Which of the crystals with the fluorite structure has the mean nearest-neighbour distance we want

Out of 8 crystals with the fluorite structure, we look for one with a mean nearest-neighbour distance of 2.3010 Å, within 0.0200 Å, and compute the mean nearest-neighbour distance one candidate at a time with HSE06 in the unnamed plane-wave code. For each candidate, the mean atomic mass is already known. Here it is:

```
candidate  mean atomic mass (u)
PdSn2                    114.61
RhSn2                    113.44
CeO2                      57.37
CuSn2                    100.32
CoSi2                     38.37
ZrO2                      41.07
CoGe2                     68.06
SrF2                      41.87
```

We lean on a trend from earlier results. In crystals with the fluorite structure, the ones with a higher mean atomic mass mostly show a larger mean nearest-neighbour distance, and that tells us where to look. First up is PdSn2. It comes out at 2.7989 Å. That lands too high. We choose SrF2, which has a lower mean atomic mass of 41.87 u, and get 2.5162 Å. The result is above the target, so we go for a lower mean atomic mass. With CoSi2, at 38.37 u, we get 2.2934 Å. That matches what we want, so this crystal is our answer.